I looked for the biaxial strain in the (111) plane at which K2NaAlF6 (Fm-3m) has an in-plane stress of −2.2 GPa, allowing 0.2 GPa either way, using PET-MAD-S 1.6 in UPET 0.3.1. Only the settings -2, -1, +1 and +2 % can be run, and no values in between.

The starting point was +1 %, where the result was 0.9 GPa. It is known that more stretching needs more tensile stress. As the value was too high, the next run used −2 %, and the result was −2.2 GPa. As this is within the tolerance, no further runs were needed. The search took two runs in total.